The task is to find which of 15 crystals that contain phosphorus has a band gap of 0.494 eV, within 0.040 eV. The band gap is calculated with LDA in Quantum ESPRESSO, one candidate at a time. The geometry of each crystal comes from an earlier relaxation with PBEsol, which is a different method from the one used here.

Before any calculation, we have the mean atomic mass of each candidate, as listed below.

| candidate | structure | mean atomic mass (u) |
|---|---|---|
| Al4SbAs2P | R3m | 51.31 |
| SrCd2P2 | P-3m1 | 74.88 |
| Ga2InP3 | P3m1 | 57.86 |
| AlIn3P4 | Pmmm | 61.92 |
| Al2AsP | P-4m2 | 39.96 |
| ZnGeAsP | R3m | 60.98 |
| AlIn4Sb4P | P4mm | 100.43 |
| Ga2InAsP2 | Imm2 | 65.19 |
| GaB3P4 | P-43m | 28.26 |
| Al5As3P2 | R3m | 42.16 |
| In8As5P3 | R3m | 86.63 |
| PdPtP | P-62m | 110.82 |
| CuPd5As2P2 | Fmm2 | 80.74 |
| Cd2PCl | R3m | 72.81 |
| Ca6As3P | R-3m | 49.62 |

Earlier results for crystals that contain phosphorus show that those with a higher mean atomic mass mostly have a smaller band gap. This guides the choice of the next candidate.

The search starts with Ca6As3P. Its band gap is 0.848 eV. This is too high, so the next candidate should have a higher mean atomic mass: Ga2InAsP2, with a mean atomic mass of 65.19 u. It gives 0.530 eV. Its result lies within the tolerance of the target, so this is the crystal sought, found after two runs.